# Adjusting the share of F replaced by Cl to set the formation energy of CaF2 (Pnma)

At which share of F replaced by Cl does the formation energy of CaF2 (Pnma) reach −3.02 eV/atom, within 0.07 eV/atom? Calculations with PET-MAD-S 1.6 in UPET answer this. Only a discrete set of settings can be examined here, namely 0, 12.5, 62.5, 75 and 100 %.

We begin at 12.5 % and obtain −3.98 eV/atom. Since the value is too low and a single run gives no direction, a further run follows at 75 %. It gives −3.06 eV/atom. The result meets the target of −3.02 eV/atom within the tolerance, which ends the search after two runs.